Choosing biaxial strain in the (111) plane to set the phonon-limited hole mobility at 300 K of AlP (zinc blende)

Using r2SCAN in VASP, I look for the biaxial strain in the (111) plane at which AlP (zinc blende) reaches a phonon-limited hole mobility at 300 K of 140.5 cm²/(V s), within 3.0 cm²/(V s). The mobility also draws on other calculations: HSE06 bands from VASP, and GGA electron–phonon couplings from Quantum ESPRESSO. Runs are available at -2.4, -1.6, -0.8 and 0 % and at no other settings.

Starting at -0.8 %, I get 131.4 cm²/(V s). The value is below the target. To find the direction, I run a second point at -2.4 %, which gives 157.0 cm²/(V s). Fitting a straight line to the last two runs, I expect the target near -1.37 %. The run at -1.6 %, the nearest option, gives 147.1 cm²/(V s). I found no setting that works. The target of 140.5 cm²/(V s) lies between the results for -1.6 % and -0.8 %, which are neighbours in the list, yet both miss the tolerance. Closest: -1.6 %, with 147.1 cm²/(V s). Linear interpolation puts the target near -1.26 %.